Which biaxial strain in the (0001) plane gives MgGeN2 (P3m1) a mean nearest-neighbour distance of 1.9084 Å within 0.0020 Å? Calculations with PBE+D3 in VASP answer this. Only -3, -1.5, 0, +1.5 and +3 % can be used as settings for the runs.

Starting from 0 % gives 1.8958 Å.

The current value is too low. It is known that stretching a crystal usually moves its atoms apart. Accordingly, +1.5 % comes next and yields 1.9075 Å. The tolerance is met, and the search concludes.